## Crystals that contain oxygen: identification of a crystal with a specified elastic constant C11

Which of 12 crystals that contain oxygen has an elastic constant C11 of 76 GPa within 10 GPa? To answer this, the elastic constant C11 was calculated candidate by candidate using SevenNet-0 in SevenNet 0.13.0. The formation energy of each candidate, taken from earlier calculations, is listed below.

```json
[
  {"candidate": "CsKHfH6O6", "structure": "R3", "formation energy (eV/atom)": -1.735},
  {"candidate": "NaSnO3", "structure": "P4mm", "formation energy (eV/atom)": -1.220},
  {"candidate": "GeO2", "structure": "rutile", "formation energy (eV/atom)": -1.659},
  {"candidate": "CaZnO2", "structure": "I4_1/amd", "formation energy (eV/atom)": -2.149},
  {"candidate": "CaTiO3", "structure": "cubic perovskite", "formation energy (eV/atom)": -3.124},
  {"candidate": "ZnSnO2", "structure": "P3m1", "formation energy (eV/atom)": -1.187},
  {"candidate": "ZrHfGe2O8", "structure": "I-4", "formation energy (eV/atom)": -2.590},
  {"candidate": "TaNbAg2O6", "structure": "R-3", "formation energy (eV/atom)": -1.905},
  {"candidate": "Mg2HfSiO6", "structure": "R3", "formation energy (eV/atom)": -2.921},
  {"candidate": "Li2MgPbP2O8", "structure": "P-3", "formation energy (eV/atom)": -2.346},
  {"candidate": "LaAgO2", "structure": "R-3m", "formation energy (eV/atom)": -2.238},
  {"candidate": "SrHf2PbO6", "structure": "Fm-3m", "formation energy (eV/atom)": -2.993}
]
```

Among crystals that contain oxygen, a higher formation energy has mostly gone with a lower elastic constant C11 in earlier results, and the selection was made accordingly.

1. For CaZnO2, the first candidate, the calculated elastic constant C11 is 166 GPa.
2. Too high. Moving to a higher formation energy, the next candidate is GeO2 (−1.659 eV/atom), which yields 257 GPa.
3. The result for GeO2 moved away from the target, contrary to the rule of thumb, so the formation energy alone does not determine the outcome. The search was continued. To lower the result, a candidate with a higher formation energy was selected: ZnSnO2, with −1.187 eV/atom. It gives 81 GPa.

This crystal meets the criterion, and the search stops here.